**How the pressure can be chosen to give Ba3B2As4 (P2_12_12_1) a set lattice parameter b**

For Ba3B2As4 (P2_12_12_1), we look for the pressure that brings the lattice parameter b to 13.515 Å, allowing a deviation of 0.030 Å, and we do so by running PBEsol calculations in the unnamed plane-wave code. In answering this, we are restricted to the settings at which a run can be made, namely 0, 2, 4, 6 and 8 GPa.

We begin at 2 GPa, where the calculation yields 13.273 Å.

We know that pressure usually shortens the lattice parameters. With the current value too low, this points us toward 0 GPa, and the run there gives 13.495 Å. That falls within the tolerance, so no further runs are needed, and the search is complete after two runs.